**Adjusting the volume per atom of Hf2TiSe3S3 (P3m1) by biaxial strain in the (0001) plane**

At which biaxial strain in the (0001) plane does Hf2TiSe3S3 (P3m1) attain a volume per atom of 22.12 Å³, within a tolerance of 0.08 Å³? Calculations with PBE+D3(BJ) in VASP 6.6.1 are used to answer this. The set of admissible settings is restricted to -2.4, -1.2, 0, +1.2 and +2.4 %.

Starting at 0 %, the value obtained is 21.73 Å³. At this stage the result is too low. It is known that stretching a crystal usually gives it more volume. The search therefore moves to +2.4 %, where the calculated value is 22.55 Å³. Fitting a straight line to the two most recent runs gives an estimate of about +1.1 %. The nearest setting that can be used is +1.2 %, where the result is 22.15 Å³. This result is within the tolerance, and the search ends after three runs.

A complete record of the runs described above, in the order of execution, is given below.

```
strain (%)  volume per atom (Å³)
0                          21.73
2.4                        22.55
1.2                        22.15
```